# Setting the longitudinal speed of sound of C (diamond) through the pressure

For C (diamond), a longitudinal speed of sound of 18.06 km/s is wanted, within 0.02 km/s. The pressure that gives it is found from PBE calculations in Quantum ESPRESSO. The runs are limited to 0, 4, 8 and 12 GPa.

A first run at 0 GPa gives 17.93 km/s. Too low a value was returned by the first run. That run had been made at an extreme setting. For this reason the remaining candidates all lie on one side, and 4 GPa is taken next. The result is 18.06 km/s. The tolerance is met, so no further runs are needed.